Calculations with WC in SIESTA 5.4.2 are used to search 10 crystals of three elements for a minimum direct gap of 0.4 eV, within 0.1 eV. One candidate is calculated at a time. The calculations were performed on structures that had been relaxed beforehand with r2SCAN.

For all candidates, the mean atomic mass is available in advance, as given in the following table.

| candidate | structure | mean atomic mass (u) |
|---|---|---|
| SrHfO3 | I4/mcm | 62.8 |
| Ga3AlN4 | Cm | 36.5 |
| Ge2TeS | Cm | 76.2 |
| LaSc3S6 | Imm2 | 46.6 |
| TlAg3Se2 | C2/m | 114.3 |
| LiTaO3 | R3c | 47.2 |
| Hf2N2O | P2_1/m | 80.2 |
| Ba3WO6 | R-3 | 69.2 |
| Mg3ZnTe4 | Cmmm | 81.1 |
| Mg4ZnO5 | C2/m | 24.3 |

Among crystals of three elements, a higher mean atomic mass has in earlier results mostly gone with a smaller minimum direct gap. The choice of candidates is guided accordingly.

1. The initial candidate is Hf2N2O, which gives 1.8 eV.
2. The result lies above the target, so TlAg3Se2 is taken next because of its higher mean atomic mass of 114.3 u. It gives 0.4 eV.

This crystal matches the target of 0.4 eV within the tolerance. The search ends after two runs.